The task here is to find the pressure that brings the band gap of WMoS4 (P-6m2) to 0.74 eV, with a tolerance of 0.01 eV. The answer comes from calculations with PBE+D3(BJ) using VASP. Calculations are available only at the following settings: 0, 0.5, 1 and 1.5 GPa.

A first run at 0 GPa yields 0.82 eV. Since the first run already sat at one end of the range of settings and its value was too high, the remaining candidates all lie on one side of it. Of these, 1 GPa comes next, and it gives 0.74 eV. With this, the target of 0.74 eV is met within the tolerance, and the search is complete.